At which pressure does the density of Li2TaNbO6 (R-3) reach 5.87 g/cm³, within 0.01 g/cm³? Calculations with PBE in VASP answer this. Only the settings 0, 2, 4 and 8 GPa are available for calculation.

At 2 GPa, the calculation returns 5.95 g/cm³. So far the result is too high, and physics points the way: pressure raises the density. The search therefore tries 0 GPa and obtains 5.87 g/cm³. That meets the target of 5.87 g/cm³ within the tolerance, so no further runs are needed.